## Search over strain along [11-20] under uniaxial stress for a target minimum direct gap in Mg3Zn3SeS5 (P3m1)

The search described below seeks the strain along [11-20] under uniaxial stress at which Mg3Zn3SeS5 (P3m1) has a minimum direct gap of 2.372 eV, within 0.005 eV, with every run done with r2SCAN in VASP. Runs are available at -2.25, -1.5, -0.75 and 0 % and at no other settings, which means the setting in question can only be one of these.

The first run, at 0 %, gives 2.404 eV. The first run sat at one end of the available settings, and its value came out too high. That left settings on one side only, so the search moved to −0.75 %, which gave 2.375 eV. This satisfies the tolerance, and the search is complete.